**Target net spin moment per atom for CrTe (NiAs type): search over biaxial strain in the (11-20) plane**

This search targets a net spin moment per atom of 1.757 μB, within 0.009 μB, for CrTe (NiAs type), varying the biaxial strain in the (11-20) plane. All runs use PBE in FLEUR. All structures were relaxed with PBEsol before these calculations. Runs can be performed at -2.4, -1.2, 0, +1.2 and +2.4 %, and at no other setting.

A first calculation at -2.4 % gives 1.615 μB. The first run used the extreme setting at one end of the available range, and its value was already too low. Only settings on one side of it could therefore raise the value, and the next run used -1.2 %, which gave 1.657 μB. A straight line through the last two runs reaches the target at about +1.7 %. The nearest available setting is +1.2 %, which gives 1.756 μB. This lies within the tolerance of the target value, and the search ends here.